At which strain along [100] under uniaxial stress does the mean nearest-neighbour distance of Si3Sn (P-4m2) reach 2.4296 Å? We allow a tolerance of 0.0008 Å and find the answer with TPSS calculations in VASP 6.6.1. The settings available to us are limited to -2.4, -1.6, -0.8 and 0 %, so the search has to stay within these values.

To start, we run the calculation at 0 %. It gives 2.4465 Å. The value so far is too high. We know that stretching a crystal usually moves its atoms apart, so the next setting should lie on the side this points to. We try -1.6 %, which gives 2.4354 Å. A straight line through the last two runs reaches the target at about -2.44 %. The nearest setting available is -2.4 %, and it gives 2.4300 Å. This is within the tolerance, so we stop. In total the search needed three runs.